The question here is which of the 13 crystals that contain zinc comes to a volume per atom of 14.71 Å³, to within 0.40 Å³. Calculations are done one candidate at a time, with r2SCAN+rVV10 in VASP.

Known values of mean atomic mass for all candidates:

\begin{tabular}{lrr}
\hline
candidate & structure & mean atomic mass (u) \\
\hline
MgZn8CdSe10 & Pm & 72.5 \\
ZnSe & wurtzite & 72.2 \\
ZnGeO2 & P4mm & 42.5 \\
ZnAgN & half-Heusler & 62.4 \\
ZnCdO2 & P4/mmm & 52.4 \\
ZnWPb2O6 & Fm-3m & 76.0 \\
Sr2ZnWO6 & Fm-3m & 52.0 \\
ZnO & rock salt & 40.7 \\
TaZn3 & Cu3Au type & 94.3 \\
ZrZnIr2 & Heusler & 135.3 \\
Zn2C & antifluorite & 47.6 \\
HfZn3 & Cu3Au type & 93.7 \\
Zn3Sb & Cu3Au type & 79.5 \\
\hline
\end{tabular}

Among crystals that contain zinc, a higher mean atomic mass has mostly gone with a larger volume per atom in earlier results. The search used this as a guide.

Starting with ZrZnIr2, the calculated volume per atom is 15.59 Å³. As the result exceeds the target, the next candidate has a lower mean atomic mass. TaZn3 (94.3 u) yields 14.58 Å³. The result lies within the tolerance, which makes this the crystal being looked for.